At which biaxial strain in the (001) plane does the strain normal to the plane of BaSrRhO4 (I4mm) reach 1.0 %, within 0.2 %? Calculations with PBEsol in VASP can answer this. Runs were possible at a fixed set of settings only. These were -2.4, -1.2, +1.2 and +2.4 %.

At +2.4 %, the calculation gives -1.5 %. The current value is too low. Here the physics helps, since a crystal that is stretched in a plane usually gets thinner across it. The next setting is therefore -1.2 %. It gives 0.7 %. That step went the right way but not far enough. So we go on to -2.4 %. It gives 1.5 %. Between -2.4 % and -1.2 % there are no other settings to try. Their results fall on either side of 1.0 %, but neither is close enough. The nearer one is -1.2 %, which gives 0.7 %. A straight line between the two results crosses the target at about -1.6 %.

Below is a list of every run, from first to last.

```
strain (%)  normal strain (%)
2.4                      -1.5
-1.2                      0.7
-2.4                      1.5
```